The aim was a density of 3.32 g/cm³ for NiSi3P4 (I-42m), within 0.01 g/cm³, by varying the biaxial strain in the (001) plane. Calculations used PBEsol in VASP. Only -4.5, -3, -1.5 and 0 % are available as settings for the runs.

We started at 0 %. This gives 3.21 g/cm³. The current result is too low. Because stretching a crystal usually lowers its density, the search moved to -1.5 %, which gave 3.26 g/cm³.

A straight line through the last two runs reaches the target at about -3.3 %. The nearest available setting is -3 %, which gives 3.32 g/cm³. The result is close enough to 3.32 g/cm³, so no further runs were needed.